Searching crystals that contain zinc for a target band gap

Among 14 crystals that contain zinc, one with a band gap of 0.85 eV, within 0.10 eV, is sought. Candidates are calculated one at a time with r2SCAN in GPAW 26.7.0.

Earlier calculations give the formation energy of each candidate, as listed below.

| candidate | structure | formation energy (eV/atom) |
|---|---|---|
| Zn3PbSe2S2 | Cmm2 | -0.72 |
| MgZn2 | cubic Laves | -0.15 |
| CaZnIN | R3m | -0.71 |
| Zn3PbTe2Se2 | Pm | -0.56 |
| ZnRu2Ge | P4/mmm | -0.12 |
| ZnTe | rock salt | -0.23 |
| Mg3Zn4Cd2Se9 | Cm | -1.03 |
| Zn2CdTe3 | C222_1 | -0.56 |
| Zn3Si2GeP6 | P31m | -0.24 |
| ZnPbTeS | R3m | -0.49 |
| ZnBe2Br6 | C222 | -1.10 |
| MgZnSi2GeO8 | Cm | -2.39 |
| ZnCuAgSnTe4 | Aem2 | -0.25 |
| Zn2CdHgS4 | Cm | -0.73 |

The choice rests on earlier results for crystals that contain zinc, in which a higher formation energy mostly comes with a smaller band gap.

Zn3PbSe2S2 comes first. Its band gap is 1.13 eV. Since the value is too high, Zn3PbTe2Se2 follows, with its higher formation energy of -0.56 eV/atom. The result is 0.85 eV. Its result matches the target of 0.85 eV within the tolerance, and the search stops after two runs.